Adjustment of strain along [0001] under uniaxial stress toward a set minimum direct gap for Zn4SeS3 (P3m1)

The target was a minimum direct gap of 1.717 eV for Zn4SeS3 (P3m1), within 0.020 eV, reached by varying the strain along [0001] under uniaxial stress. The calculations used PBE in GPAW. The calculations used structures relaxed beforehand with LDA. Runs were possible only at -1, 0, +1 and +2 %.

At 0 %, the first run gave 1.831 eV. Too high, but one point did not fix the direction. A second run at +1 % gave 1.761 eV. A linear estimate from the last two runs put the target near +1.6 %. The run at +2 %, the closest setting available, gave 1.681 eV. Between +1 % and +2 %, adjacent among the available settings, the result passed through 1.717 eV. Neither run was within the tolerance, however. The best was +2 % (1.681 eV). Linear interpolation placed the target at roughly +1.5 %.